The task is to find, among 10 crystals that contain gold, one whose mean nearest-neighbour distance is 2.89 Å to within 0.03 Å. Each candidate is calculated separately with r2SCAN+D3(BJ) in VASP 6.6.1. For all candidates, the mean atomic mass is known in advance:

\begin{tabular}{lrr}
\hline
candidate & structure & mean atomic mass (u) \\
\hline
AuC2N3 & Cmcm & 43.84 \\
GaAuS2 & P3m1 & 82.70 \\
AuBr & P4\_2/ncm & 138.44 \\
AlAuSe2 & I-42d & 95.47 \\
LiAuSb & P4\_222 & 108.56 \\
RbAu5 & P6/mmm & 178.39 \\
AuSbF4 & Cmmm & 65.79 \\
InAuO2 & P4/mmm & 85.95 \\
AgAu2Sn & Amm2 & 155.13 \\
InAuSb2 & P3m1 & 138.83 \\
\hline
\end{tabular}

In crystals that contain gold, as earlier results show, the mean nearest-neighbour distance is mostly larger where the mean atomic mass is higher. This points to which candidate to take.

First, AuSbF4 is calculated. The result is 2.22 Å. Since the value is too low, we choose AuBr, whose mean atomic mass is higher, at 138.44 u. Its result is 2.47 Å. The value falls short of the target, which points to a crystal with a higher mean atomic mass. RbAu5 has 178.39 u, and its calculation gives 2.88 Å. No further crystals need to be checked, since this one is within the tolerance of the target.